To find a crystal among 10 point defects in crystals that contain cadmium with a change in volume per atom of -6.319 % (within 0.200 %), candidates were calculated one after another at the HSE06 level using VASP.

Table entries below give the distance to the site's neighbours of each candidate as known from earlier calculations.

```json
[
  {"candidate": "CdSe", "crystal structure": "wurtzite", "defect": "12.5% Be", "mean distance to neighbours (Å)": 2.32},
  {"candidate": "CdTe", "crystal structure": "wurtzite", "defect": "Sn-doped, cell of 36 atoms", "mean distance to neighbours (Å)": 3.06},
  {"candidate": "CdAs2", "crystal structure": "I4_122", "defect": "25% Bi", "mean distance to neighbours (Å)": 2.87},
  {"candidate": "AlCdAsSe", "crystal structure": "R3m", "defect": "Sn-doped, cell of 28 atoms", "mean distance to neighbours (Å)": 2.72},
  {"candidate": "CdSiP2", "crystal structure": "I-42d", "defect": "25% Zn", "mean distance to neighbours (Å)": 2.44},
  {"candidate": "ZnCdSn2As4", "crystal structure": "I-4", "defect": "Al-doped, cell of 40 atoms", "mean distance to neighbours (Å)": 2.49},
  {"candidate": "Cd4Te3S", "crystal structure": "Pmm2", "defect": "Br-doped, cell of 32 atoms", "mean distance to neighbours (Å)": 2.96},
  {"candidate": "CdCuAgSiTe4", "crystal structure": "I-4", "defect": "Au-doped, cell of 40 atoms", "mean distance to neighbours (Å)": 2.75},
  {"candidate": "CdGeAs2", "crystal structure": "I-42d", "defect": "Al-doped, cell of 40 atoms", "mean distance to neighbours (Å)": 2.45},
  {"candidate": "CdS", "crystal structure": "zinc blende", "defect": "3.7% I", "mean distance to neighbours (Å)": 2.97}
]
```

The choice among the candidates is guided by earlier results for point defects in crystals that contain cadmium, in which a larger distance to the site's neighbours mostly came with a larger change in volume per atom.

The first candidate is Sn-doped CdTe, with a calculated change in volume per atom of 1.574 %. Being too high, this led us to a candidate with a smaller distance to the site's neighbours, namely Al-doped ZnCdSn2As4 (2.49 Å), for which the calculation gives 0.880 %. As the result is too high, CdSe with 12.5% Be was taken next because of its smaller distance to the site's neighbours, 2.32 Å, and it gives -6.194 %. This crystal is therefore the one that was looked for, and the search ends after three runs.